## Selecting from crystals of four elements by effective electron mass

To find a crystal among 9 crystals of four elements with an effective electron mass of 1.18 mₑ, within 0.04 mₑ, the candidates were calculated one by one with PBEsol, using Quantum ESPRESSO. Before these calculations, the structures had been relaxed using PBE. The table below lists the band gap of the candidates, as obtained in earlier calculations.

| candidate | band gap (eV) |
|---|---|
| Zn2GeSnO6 (R3) | 1.120 |
| KAgSiF6 (F-43m) | 3.232 |
| Cd2GeSnO6 (R3) | 0.529 |
| BaSrTi2O6 (Pm) | 2.172 |
| Mg2Cd2Te3Se (Pmm2) | 1.074 |
| Ag2ReTcO8 (I-4) | 2.040 |
| Li2TaPO6 (R3) | 3.316 |
| Li3LaSeC (P3m1) | 1.613 |
| ScInCu2O4 (P-31m) | 1.116 |

Among crystals of four elements, earlier results had shown that a larger band gap was mostly accompanied by a larger effective electron mass. I used this to choose the next candidate.

First, Zn2GeSnO6 was calculated, with a result of 0.18 mₑ. Since the result was too low, the next candidate was chosen with a larger band gap. This was Li2TaPO6 (3.316 eV), which gave 1.18 mₑ. The search therefore ended with this crystal, which came within the tolerance of the target.